Finding the pressure that gives Al (P6_3/mmc) a set lattice parameter c

The lattice parameter c of Al (P6_3/mmc) depends on the pressure. We look for the setting that gives 9.25 Å, within 0.01 Å. Each run uses optB88-vdW in CP2K. We can run the calculation only at 0, 1.5, 3 and 6 GPa.

The first run, at 0 GPa, gives 9.51 Å. Here pressure usually shortens the lattice parameters. Our result is too high, so 1.5 GPa is the sensible next step. It yields 9.44 Å. A straight line through the last two runs reaches the target at about 5.6 GPa. The nearest available setting is 6 GPa. It gives 9.25 Å. This is close enough. We end the search here.